We want the in-plane stress of Zr3Hf (P6_3/mmc) to equal 2.28 GPa, within 0.20 GPa. The setting we vary is the biaxial strain in the (0001) plane. Each run is a PET-OMAD-S calculation in UPET 0.3.1. Keep in mind that only a few settings are available. They are -1.6, -0.8, +0.8 and +1.6 %.

The first run is at +0.8 %. It gives 1.19 GPa.

The current value is too low. Here the physics helps, since more stretching needs more tensile stress. The next setting is therefore +1.6 %. It gives 2.40 GPa.

The result is close enough to the target of 2.28 GPa. We can stop the search now.